Calculations with PBE in the unnamed plane-wave code were used to establish the pressure at which Ti3VSi2Ge2 (Pmmm) attained a lattice parameter b of 4.3118 Å, with a tolerance of 0.0100 Å. The grid of settings comprised 0, 4, 8 and 12 GPa only.

The first run, at 4 GPa, gave 4.3826 Å. The run so far had given a value that was too high. The next setting, 8 GPa, was taken on the side indicated because pressure usually shortens the lattice parameters. It yielded 4.3140 Å. The value was within the tolerance, and the search was complete after two runs.